At which pressure does the lattice parameter c of Si2Ge2Sn (R3m) reach 49.5014 Å, within 0.0500 Å? Calculations with PET-OMat-S in UPET are used to find it. Only the settings 0, 1, 2 and 4 GPa are available for runs.

Starting at 0 GPa gives 50.4513 Å. Pressure usually shortens the lattice parameters. With the value too high, 2 GPa is the next setting, and it yields 49.9562 Å. From the last two runs, a linear estimate gives roughly 3.8 GPa. The closest setting that can be used is 4 GPa. It yields 49.5288 Å. That meets the target of 49.5014 Å. Search complete.